At which share of Pt replaced by Co does the maximum atomic spin moment of FeNiPt2 (Pmm2) reach 2.859 μB, within 0.030 μB? We answer this with PBEsol calculations in VASP 6.6.1. Only the settings 0, 25, 50, 75 and 100 % are available for runs.

At 50 %, the first calculation yields 2.709 μB.
Since the value is too low and the direction is unknown, we try 0 %. This gives 2.975 μB.
From the last two runs, a linear estimate gives roughly 22 %. The nearest setting is 25 %, with a result of 2.851 μB.
The result lies within the tolerance, and the target of 2.859 μB is met after three runs.

Below, the runs described above are listed in the order they were made.

```
share replaced (%)  max. spin moment of an atom (μB)
50                                             2.709
0                                              2.975
25                                             2.851
```